The aim is to find the biaxial strain in the (0001) plane at which the minimum direct gap of GaBP2 (R3m) reaches 1.28 eV, within 0.01 eV. This is determined from PBE calculations in Quantum ESPRESSO 7.5. The available settings are limited to -1.6, -0.8, 0, +0.8 and +1.6 %.

A first run at +1.6 % yields 1.01 eV.

Starting from an extreme setting gave a value that is too low. That leaves settings on one side only, and the next run, with 0 %, gives 1.15 eV.

A linear estimate based on the last two runs gives roughly -1.49 %. The next run uses -1.6 %, nearest to that, and yields 1.28 eV.

With this result the target of 1.28 eV is met within the tolerance, after three runs in total.